We searched 9 crystals that contain gallium for one with an effective hole mass of 1.597 mₑ, to within 0.060 mₑ. Candidates were calculated one after the other with TPSS in VASP 6.6.1. All structures were taken from an earlier relaxation with PBE.

The following table lists the minimum direct gap of each candidate, taken from earlier calculations.

| candidate | structure | minimum direct gap (eV) |
|---|---|---|
| AlGaIn2N4 | Cm | 0.7 |
| LuAl2GaO6 | R3 | 4.3 |
| AlGa3As2P2 | R3m | 1.1 |
| AlGaInAs3 | Imm2 | 0.4 |
| AlGaIn2P4 | R3m | 1.0 |
| AlGa2InAs4 | Cm | 0.4 |
| Al2GaAs2P | Imm2 | 1.8 |
| ScGaIn2O6 | R3 | 2.5 |
| AlGa2InP4 | Cm | 1.6 |

In earlier results for crystals that contain gallium, the minimum direct gap and the effective hole mass mostly rise together, so that a larger minimum direct gap goes with a larger effective hole mass. We use this to pick candidates.

A first calculation for Al2GaAs2P gives 0.237 mₑ. This is below the target, so we turned to LuAl2GaO6, whose minimum direct gap of 4.3 eV is larger. Its result is 1.628 mₑ. That matches the target of 1.597 mₑ, so this is the crystal sought, found after two runs.